We sought the pressure at which the lattice parameter a of Pb4TeSeS2 (Pmm2) reaches 4.24 Å, within 0.01 Å, using rev-vdW-DF2 calculations in VASP 6.6.1. Runs can be carried out only at 0, 1, 2 and 4 GPa, with no intermediate settings.

We began at 0 GPa, which yields 4.28 Å. It is known that pressure usually shortens the lattice parameters. As the value reached so far is too high, the search moves to the side this points to, where 1 GPa gives 4.24 Å. The value is within the tolerance, which ends the search.